Using the unnamed code with PBE, several runs were made to find the pressure at which SnTeO3 (R3c) has a minimum direct gap of 2.16 eV, allowing a difference of 0.02 eV. Only a fixed set of settings is available for the runs, namely 0, 0.3, 0.7, 1.5, 3, 5, 7.5 and 10 GPa.

A first run is made at 0 GPa, and it gives 2.63 eV.

Since the first result was too high and it came from the setting at the very end of the range, the search had to move in the only direction left. This led to 0.3 GPa, which gave 2.62 eV.

The change went the right way without reaching the target. Going further, to 0.7 GPa, gives 2.59 eV.

Following a straight line through the last two points, the target should be reached at about 6.43 GPa. At 7.5 GPa, the closest setting available, the result is 2.26 eV.

From the last two runs, a straight line would reach the target near 9.56 GPa. Since the nearest available setting is 10 GPa, the next run uses it and gives 2.16 eV.

This result is close enough to the target of 2.16 eV, and the search stops after five runs.